# Finding the pressure that gives BaSrTi2O6 (Amm2) the wanted lattice parameter a

This search concerns BaSrTi2O6 (Amm2). We want the pressure at which its lattice parameter a is 7.783 Å, within 0.004 Å. All runs use PBEsol in VASP. The available settings are 0, 2, 4, 6 and 8 GPa. No other values can be used.

The first run is at 0 GPa. It gives 7.848 Å.

The value so far is too high. Since pressure usually shortens the lattice parameters, we move to 4 GPa. It gives 7.806 Å.

From the last two runs, a straight line points to about 6.2 GPa. We use 6 GPa, the nearest available setting. The result is 7.785 Å.

That meets the target of 7.783 Å. No more runs are needed.